Target shear modulus search across crystals that contain aluminium

This search covers 12 crystals that contain aluminium. The aim is a shear modulus of 38.00 GPa, within 3.00 GPa, calculated with SevenNet-l3i5 in SevenNet, one crystal after another.

Earlier calculations supply the volume per atom of the candidates. They appear in the following table.

```
candidate    structure  volume per atom (Å³)
ScAlCdTe4          I-4                 35.40
ScAlSe3       P6_3/mmc                 24.31
AlN           wurtzite                 10.63
AlGa2InO6           Pm                 11.48
AlCu2Rh         P4/mmm                 13.08
YScAl2N4          P2/m                 10.78
YSc3AlInAs6       Pmm2                 21.80
Al2TeC             R3m                 18.53
Ta3Al3N8           P-6                 14.21
Ca2TaAlO6       P4/mmm                 11.87
Y6AlGaN8          C2/m                 13.41
AlGa3Ag4O8        R-3m                 12.25
```

Earlier results for crystals that contain aluminium show that those with a larger volume per atom mostly have a lower shear modulus. This guides the choice of candidates.

We begin the search at ScAlSe3, which yields 20.09 GPa.

We need a higher value and turn to Al2TeC, with a smaller volume per atom of 18.53 Å³. It returns 27.08 GPa.

Below target, so a smaller volume per atom is next: Ta3Al3N8 (14.21 Å³) gives 34.35 GPa.

A straight line through the last two results puts the target at a volume per atom of about 12.04 Å³. Of the candidates left, Ca2TaAlO6 comes nearest (11.87 Å³) and gives 97.08 GPa.

From the last two results, a straight line places the target at a volume per atom of about 14.07 Å³. Y6AlGaN8, with 13.41 Å³, lies closest and yields 73.71 GPa.

The search ends with no match after five runs. Judging by the results and the guiding rule, the wanted volume per atom lies between 13.41 Å³ and 14.21 Å³, but the untried candidates offer nothing there. The best result remains 34.35 GPa for Ta3Al3N8.